Runs with HSE06 in the unnamed code determine at which pressure the lattice parameter a of Ba2LaTaO6 (C2/m) comes to 10.382 Å, within 0.010 Å. The available settings are limited to 0, 2.5, 5 and 10 GPa.

A first run at 0 GPa gives 10.508 Å. Because pressure usually shortens the lattice parameters, a value that is too high points to the next setting, 2.5 GPa. It gives 10.442 Å.

A linear estimate from the last two runs gives about 4.8 GPa. The closest setting available is 5 GPa, which yields 10.382 Å. This satisfies the target within tolerance, and the search ends.